At what biaxial strain in the (0001) plane does the volume per atom of MgZn2O3 (P-3m1) come to 9.956 Å³, within 0.030 Å³? This is answered by calculations with PBEsol, carried out in Quantum ESPRESSO 7.5. The data set contains runs for 0, +1.5, +3 and +4.5 %, and for no other settings.

The first run, at +1.5 %, gives 9.777 Å³. So far the value is too low. It is known that stretching a crystal usually gives it more volume. This points to +3 % as the next setting, and the run there gives 9.962 Å³. That lies close enough to the target of 9.956 Å³, so no further runs are needed.